Among 11 crystals that contain oxygen, a crystal with a band gap of 3.9 eV ± 0.1 eV is sought. Candidates are calculated one after another using VASP at the mBJ level. All structures were relaxed beforehand with PBEsol, and these geometries were kept for the present calculations. The candidates and their previously known mean atomic masses are as follows.

```
candidate           mean atomic mass (u)
KTlO (C2/m)                         86.5
Zr2TiPb3O9 (P3m1)                   66.4
Ba3ZrTi2O9 (P-3m1)                  49.5
TaHO3 (R-3c)                        46.0
Ga3InO6 (R-3)                       42.0
BiAsO4 (I4_1/a)                     58.0
La2SO2 (P-3m1)                      68.4
Sr4Sb2O (I4/mmm)                    87.1
Al2GaInO6 (Pm)                      33.5
Cu2GeSnO6 (R3)                      41.4
SiO2 (I-42d)                        20.0
```

Earlier results for crystals that contain oxygen show that those with a higher mean atomic mass mostly have a smaller band gap. This is used to guide the choice of candidates.

Ga3InO6 was calculated first and yielded 4.1 eV.

As the last result is too high, TaHO3, with a higher mean atomic mass (46.0 u), was calculated next and gave 3.8 eV.

With this result inside the tolerance, the search among the crystals was concluded after two runs.